We seek the strain along [111] under uniaxial stress at which ZnGa2O4 (spinel) has a mean nearest-neighbour distance of 1.9886 Å. A deviation of 0.0004 Å is accepted. The mean nearest-neighbour distance is calculated with PBEsol, using VASP. The choice of setting is limited. A run can be made at 0, +1.2, +2.4 and +3.6 % only.

The first setting is 0 %. It gives 1.9799 Å. The current value is too low. We recall that stretching a crystal usually moves its atoms apart. This points to +1.2 % as the next setting, and the calculation gives 1.9835 Å. A straight line through the two latest results suggests about +2.9 %. Since +2.4 % is the nearest setting, we run there. It gives 1.9867 Å. The last two runs define a straight line. It meets the target at roughly +3.1 %. The closest setting available is +3.6 %, with a result of 1.9883 Å. The result is close enough to 1.9886 Å. The search is complete after four runs.